Among 8 crystals that contain nitrogen, a crystal with a band gap of 1.03 eV, within 0.10 eV, is sought. The candidates are calculated individually with SCAN in VASP. Prior to these calculations, all structures were relaxed using PBEsol.

The candidates and their mean atomic mass, which is already known, are given below.

\begin{tabular}{lrr}
\hline
candidate & structure & mean atomic mass (u) \\
\hline
Ga5InN6 & P3m1 & 45.6 \\
ScGa2InN4 & P1 & 44.4 \\
In2PN & P3m1 & 68.7 \\
GaAlN2 & Cm & 31.2 \\
YScAlN3 & P3m1 & 33.8 \\
ScAl3Ga2N6 & Cm & 29.1 \\
TiTaNb2N4 & P4/mmm & 58.8 \\
HfTaCN & P4/mmm & 96.4 \\
\hline
\end{tabular}

Among crystals that contain nitrogen, a higher mean atomic mass has in earlier results mostly gone together with a smaller band gap. The search makes use of this tendency. For the first candidate, In2PN, the band gap comes out as 0.00 eV. The value lies below the target. Moving to a lower mean atomic mass, the next choice is Ga5InN6 (mean atomic mass: 45.6 u), with the result 1.09 eV. This candidate satisfies the target within the tolerance, which completes the search after two runs.